For NbSiC2 (P6_3mc), the pressure is changed until the lattice parameter c is 10.806 Å, within 0.010 Å. All runs are done with PBE in GPAW. Only the values 0, 4, 8, 12 and 16 GPa can be sampled in the calculations.

A first run at 0 GPa yields 11.041 Å. The value so far is too high. We know that pressure usually shortens the lattice parameters. The next run therefore used 8 GPa. It gave 10.882 Å. A straight line through the last two runs reaches the target at about 11.8 GPa. The nearest available setting is 12 GPa, which gives 10.811 Å. The result is within the tolerance, so the search stops. In total we made three runs.